Question: which of 13 crystals that contain silicon reaches a volume per atom of 16.07 Å³, to within 0.50 Å³? Candidates are run one after another with SevenNet-l3i5 in SevenNet 0.13.0. We already have the mean atomic mass for all candidates, as shown here:

```
candidate    structure  mean atomic mass (u)
VCo2NiSi2       P2_1/m                    47
Co2RuSi6         P-3m1                    43
Co3PdSi4            R3                    49
Ni3PdSi3Ge          Pm                    55
NiPdIr2Si4          Pm                    83
WMoSi3Ge          P4mm                    73
Si3GeC2             Cm                    30
Zn4SiGe3As8         C2                    69
SiGeO4            Cmmm                    27
Ti4Ni4SiGe3         Pm                    56
SiGe3Sn2          P3m1                    81
La2MnSiO6          P-1                    46
Ni2PdSi3          P4mm                    51
```

In earlier results for crystals that contain silicon, the ones with a higher mean atomic mass have mostly had a larger volume per atom too. We use this to pick the next candidate. We start with SiGe3Sn2, which gives 26.95 Å³. The result is above the target, so the next candidate should have a lower mean atomic mass. La2MnSiO6, with 46 u, comes out at 12.00 Å³. From the last two results, a straight line suggests a mean atomic mass of roughly 56 u. We try Ti4Ni4SiGe3 (56 u), the nearest remaining, and get 13.83 Å³. A straight line through the last two results puts the target at a mean atomic mass of about 68 u. Of the crystals left, Zn4SiGe3As8 comes nearest (69 u) and gives 23.43 Å³. After four runs, the search ends without a match. Going by the results so far and the rule behind the search, the crystal we want should have a mean atomic mass between 56 u and 69 u, but none of the untried candidates falls in that range. The nearest result was Ti4Ni4SiGe3's, at 13.83 Å³.